# Choosing biaxial strain in the (001) plane to set the density of states near the Fermi level of Mg2ScTa (Pmm2)

The aim is to find the biaxial strain in the (001) plane at which Mg2ScTa (Pmm2) has a density of states near the Fermi level of 0.927 states/eV per atom, to within 0.007 states/eV per atom. I use PBEsol in VASP 6.6.1. I can run calculations only at the following settings: -2, -1, 0, +1 and +2 %.

The first run, at −1 %, gives 1.012 states/eV per atom. This is too high. A single run does not tell me the direction, so I add a run at 0 % and get 0.966 states/eV per atom. From a straight line through the last two points, the target lies at roughly +0.8 %. I use +1 % and get 0.931 states/eV per atom. This result lies within the tolerance of the target, and I stop after three runs.